**Reaching a target volume per atom in Rb2SnBr6 (Fm-3m) by varying the biaxial strain in the (001) plane**

The aim is to find the biaxial strain in the (001) plane at which the volume per atom of Rb2SnBr6 (Fm-3m) reaches 34.758 Å³, within 0.030 Å³. Calculations with PET-MAD-S 1.6 in UPET 0.3.1 are used to answer this. Only the settings 0, +0.75, +1.5 and +2.25 % were available for the runs.

Starting from 0 %, the first result is 34.260 Å³.

At this point the result is too low. It is known that stretching a crystal usually gives it more volume. This points the search toward +1.5 %, where the value is 34.574 Å³.

A straight line through the last two runs reaches the target at about +2.38 %. The nearest available setting is +2.25 %, which gives 34.772 Å³.

The result lies within the tolerance, and the search is complete after three runs.